## Choosing among crystals of 5 elements by formation energy

Which crystal has a formation energy of -1.34 eV/atom, within 0.10 eV/atom? There are 9 crystals of 5 elements to choose from. We calculate the formation energy for one at a time, with WC in SIESTA.

The table lists the volume per atom for each candidate. These values come from earlier calculations.

| candidate | structure | volume per atom (Å³) |
|---|---|---|
| Al2GaInTe3Se | Immm | 25.1 |
| Ga5InSb3AsP2 | Cm | 25.9 |
| GaIn5Sb2As3P | Cm | 29.2 |
| BaSrZrTiO6 | Pmmm | 13.3 |
| Ba2SrHfTi2O9 | P3m1 | 12.9 |
| KMg3ZnAsO3 | Amm2 | 17.3 |
| ScGaInBN4 | P2/m | 12.9 |
| Zn4Si2GeSnN8 | P1 | 11.4 |
| ZrHfCo4SiGe3 | Amm2 | 14.0 |

What do earlier results tell us? For crystals of 5 elements, the formation energy is mostly higher when the volume per atom is larger. We pick candidates with this in mind.

1. The first candidate is Ba2SrHfTi2O9. Its formation energy comes out as -3.53 eV/atom.
2. Too low. We move to a larger volume per atom and choose Al2GaInTe3Se (25.1 Å³). This gives -0.32 eV/atom.
3. The result lies above the target. So we turn to KMg3ZnAsO3, which has a smaller volume per atom of 17.3 Å³. Its value is -1.57 eV/atom.

The results so far and the search rule place the wanted volume per atom between 17.3 Å³ and 25.1 Å³. None of the untried candidates has a volume per atom in that range. The closest result was that of KMg3ZnAsO3, at -1.57 eV/atom. The search ends here after three runs.